Our target is a strain normal to the plane of 2.955 % for In2AsP (P-4m2), within 0.300 %. We vary the biaxial strain in the (001) plane and calculate each setting with PBE in Quantum ESPRESSO. At present the workflow accepts just the settings -3, -1.5, +1.5 and +3 %.

At +3 %, the first calculation yields −3.280 %. The last run leaves the value too low. It is known that a crystal that is stretched in a plane usually gets thinner across it. Accordingly, the next run takes −1.5 %, giving 1.580 %. The last two runs define a straight line that meets the target at roughly −2.8 %. We take −3 %, the nearest available setting, and obtain 3.129 %. This lies within the tolerance, and the search closes after three runs.